For Al (fcc), the thickness of a film with (001) faces is adjusted until the calculated work function lies within 0.004 eV of 4.262 eV. All runs use RPBE in Quantum ESPRESSO. Runs can be performed at 6.1, 8.1, 10.1 and 12.1 Å, and at no other setting.

Starting at 8.1 Å, the result is 4.271 eV. This is too high. A single run does not show the direction of change, so a second run is made at 12.1 Å, giving 4.174 eV.

With the target enclosed between the values at 8.1 Å and 12.1 Å, the next setting is 10.1 Å, which lies between them. It yields 4.262 eV. The deviation from 4.262 eV is within the tolerance. The search is complete after three runs.